My aim in this section is to find the share of P replaced by As at which SnP (rock salt) attains a mean nearest-neighbour distance of 2.85 Å, to within 0.01 Å. The calculations were done with PBEsol, using VASP. The available data are limited to the settings 0, 25, 50, 75 and 100 %.

The run at 50 %, with which I began, gives 2.81 Å. Being below the target, this result calls for a second run to establish the direction. At 75 % I obtain 2.83 Å.

A linear estimate from the last two results places the target near 100 %. I therefore ran at 100 %, the closest setting available, which gives 2.86 Å. This meets the target of 2.85 Å within the tolerance, which concludes the search.

The table below lists all the runs described above, in the order in which I made them.

| share replaced (%) | mean nearest-neighbour distance (Å) |
|---|---|
| 50 | 2.81 |
| 75 | 2.83 |
| 100 | 2.86 |